Finding the biaxial strain in the (001) plane that gives CdAgPO4 (Cmcm) a chosen density

Which biaxial strain in the (001) plane brings the density of CdAgPO4 (Cmcm) to 6.115 g/cm³, give or take 0.005 g/cm³? Runs with PET-OMAD-S in UPET settle it. The available runs cover -1.5, -1, -0.5 and 0 % and nothing in between.

We start at 0 % and obtain 6.042 g/cm³. So far the result is too low, and stretching a crystal usually lowers its density. That points the search toward -0.5 %, where the value becomes 6.071 g/cm³. Since the last step helped but fell short, the next run is at -1 %, further in the same direction. It returns 6.099 g/cm³. A linear estimate from the last two results points to about -1.29 %. We run the nearest available setting, -1.5 %, and get 6.125 g/cm³. The result for -1.5 % and the result for -1 % lie on either side of 6.115 g/cm³, and these two settings are neighbours, so nothing in between is available. Neither value is within the tolerance. The closest is 6.125 g/cm³, obtained with -1.5 %, and a straight line between the two results reaches the target at about -1.31 %.